Using LDA in GPAW 26.7.0, I search for the biaxial strain in the (001) plane that gives CaH2CClO3 (C2/m) a band gap of 3.429 eV, with a tolerance of 0.007 eV. The geometries come from a prior relaxation carried out with r2SCAN. The available settings are -2, -1, 0, +1 and +2 %. I cannot run the calculation at any other value.

My first run is at +1 % and gives 3.505 eV. That is too high, and one run does not tell me which way to go, so I make a second run at 0 %. It gives 3.480 eV. Drawing a straight line through the last two points, I expect the target at about −2.0 %. The run at −2 %, the nearest setting, gives 3.373 eV. A straight line through the last two runs reaches the target at about −1.0 %. The nearest available setting is −1 %, which gives 3.431 eV. The run at −1 % meets the target of 3.429 eV with 3.431 eV, after four runs in total.